Crystals that contain nickel: selection by volume per atom

This report covers a search among 11 crystals that contain nickel for a volume per atom of 21.08 Å³ within 0.40 Å³. Each candidate is calculated separately with PBE in GPAW.

Values of mean atomic mass, available for all candidates, are given in the following table.

```
candidate	mean atomic mass (u)
GaNi3Hg2 (P4/mmm)	107.83
NiAu2PdSn4 (P-3m1)	129.24
CoNiCu2 (Pmm2)	61.18
MnFe2Ni8Pd (P4mm)	61.88
NiS (NiAs type)	45.38
Ni3Pt3Si2Ge (P-6)	98.90
ZnNi2Cu (Heusler)	61.58
CaNiO2 (R-3m)	32.69
AlNiCuIr (R3m)	85.36
MnAlNiPd (P4mm)	61.76
CoNi2Sn6 (I4/mmm)	98.73
```

For crystals that contain nickel, earlier results link a higher mean atomic mass to a mostly larger volume per atom. The next candidate is chosen on that basis. Starting with ZnNi2Cu, the calculated volume per atom is 11.70 Å³. The result is too low. NiAu2PdSn4, with a higher mean atomic mass (129.24 u), follows and gives 21.10 Å³. That matches the target of 21.08 Å³, so this crystal is the one sought. The search is complete after two runs.